Which of 13 crystals that contain scandium has a volume per atom of 12.1 Å³ within 0.3 Å³ is determined by PBE calculations in VASP 6.6.1, one candidate at a time. Each candidate's mean atomic mass is already available, as listed below.

```
candidate            mean atomic mass (u)
ScAuGe (P4_2/mmc)                   104.9
Sc2Al2GaInN6 (C2)                    34.4
KScSn2O6 (Pmm2)                      41.7
Lu2ScZn9 (P-3m1)                     81.9
Sm2Sc2Ni7Si2 (Pbam)                  66.0
Sc2CN (P4/mmm)                       29.0
KScPb2O6 (Amm2)                      59.4
Sc2CO (P-6m2)                        29.5
ScAl3Ga2N6 (Cm)                      29.1
ScNbGe2O6 (Amm2)                     37.9
Sc2Cr17C2 (C2/m)                     47.5
YScO3 (P2/m)                         36.4
ScAuC (P6_3mc)                       84.6
```

The choice is guided by earlier results for crystals that contain scandium: where the mean atomic mass is higher, the volume per atom is mostly larger as well. The volume per atom of ScAuC, the first candidate, comes out as 15.3 Å³. This is too high, so a crystal with a lower mean atomic mass is next: KScPb2O6, at 59.4 u. It gives 16.0 Å³. With KScPb2O6, the result moved away from the target despite its mean atomic mass. The mean atomic mass is thus only a partial guide, and the search proceeds. To lower the result, Sc2CN is chosen for its lower mean atomic mass of 29.0 u. It gives 12.2 Å³. The result is within tolerance, and the search ends with this crystal after three runs.